**Finding the share of Zn replaced by Mg at which Zn5HgSe2S4 (Cm) reached a chosen formation energy**

We searched for the share of Zn replaced by Mg at which Zn5HgSe2S4 (Cm) had a formation energy of -1.12 eV/atom, allowing a deviation of 0.03 eV/atom. All runs used r2SCAN in the unnamed code. We restricted ourselves to 0, 20, 60, 80 and 100 %, because no calculations could be carried out at any other setting.

We began with a run at 100 %, which gave -1.37 eV/atom. We had started at one end of the range, and the result there was already too low. Because no setting lay further out on that side, the search could only continue in the other direction. The next run used 60 % and returned -1.13 eV/atom. This was within the tolerance, so the search stopped here.